The question addressed here is which biaxial strain in the (010) plane brings the strain normal to the plane of NdGa (Cmcm) to 1.04 %, to within 0.20 %, and it is answered by a series of PET-OMat-S calculations with UPET. Only the settings -2, -1, +1 and +2 % are admissible in the runs, which means that the search proceeds over these values alone.

At -2 %, the starting point of the search, the result is 1.94 %. As the current result is too high and a crystal that is stretched in a plane usually gets thinner across it, the search continues on the side this indicates, with -1 %. That run gives 1.02 %.

With this value inside the tolerance, the search is complete after two runs. If the runs are interpolated, the setting at which the value is exactly 1.04 % comes to about -1.02 %.